The study seeks the pressure at which In2TeSe (P4/mmm) has a lattice parameter c of 7.61 Å, within 0.02 Å. We run rev-vdW-DF2 in VASP 6.6.1 to find it. Runs are available at 0, 1.5, 3 and 6 GPa and at no other setting.

The search begins at 0 GPa, which gives 7.84 Å. With the value too high, the study turns to the side that the physics favours, because pressure usually shortens the lattice parameters. It runs 3 GPa and obtains 7.62 Å. That meets the target of 7.61 Å within the tolerance, and the search stops after two runs.